## Density among crystals that contain germanium

Search among 11 crystals that contain germanium for a density of 5.36 g/cm³, within 0.30 g/cm³. Each density is calculated separately, with r2SCAN in VASP. Candidates and their known mean atomic mass:

| candidate | structure | mean atomic mass (u) |
|---|---|---|
| CoNi3Si2Ge2 | Pm | 54.6 |
| Sc2FeGe2Sn4 | I4/mmm | 85.1 |
| Si3Ge4C | Cm | 48.3 |
| Ge3Sn | P6_3mc | 84.1 |
| RuMoGe2 | P2_1 | 85.6 |
| Ge3P4 | P6_3/m | 48.8 |
| HfWSiGe | P2_1/m | 115.8 |
| Pd4SiGe | Pmmn | 87.7 |
| LiAlGe | P4/nmm | 35.5 |
| W2SiGeO8 | I-4 | 49.7 |
| ZrSi4GeSn2O16 | Fmmm | 32.1 |

Earlier results for crystals that contain germanium show a trend. Those with a higher mean atomic mass mostly have a higher density. This guides the choice. HfWSiGe is calculated first. It gives 11.90 g/cm³. Too high. Next comes a crystal with a lower mean atomic mass, CoNi3Si2Ge2 (54.6 u). Result: 7.26 g/cm³. The result is above the target. So the next pick is ZrSi4GeSn2O16, with a lower mean atomic mass of 32.1 u. It gives 5.43 g/cm³. The tolerance is met, so this is the crystal we wanted.